The question is which of 10 crystals that contain indium has an effective electron mass of 0.37 mₑ, within 0.01 mₑ. Candidates were calculated one after another with PBE using SIESTA. The geometries were taken from an earlier relaxation with LDA. Earlier calculations have provided the minimum direct gap for each candidate. These values are given below.

| candidate | minimum direct gap (eV) |
|---|---|
| ScGaInN3 (C2/m) | 1.85 |
| ScAl2InN4 (P3m1) | 1.77 |
| YSc3InN5 (Cm) | 1.31 |
| YScInN3 (C2/m) | 1.02 |
| Ga2In2N3F3 (R3) | 0.95 |
| AlIn4As2P3 (R3m) | 0.76 |
| ScInCdO4 (R3m) | 1.44 |
| Y3In5N8 (Cmm2) | 1.25 |
| In2Si3O9 (P6_3/mcm) | 2.36 |
| ScAlInN3 (P3m1) | 2.29 |

Earlier results for crystals that contain indium show that those with a larger minimum direct gap mostly have a larger effective electron mass. This relation was used to guide the choice of candidates.

The first candidate is YScInN3, whose effective electron mass was calculated as 0.30 mₑ. As the value fell short of the target, YSc3InN5, whose minimum direct gap is larger at 1.31 eV, was calculated next and gave 0.37 mₑ. The search was accordingly concluded, this crystal being the one that was looked for.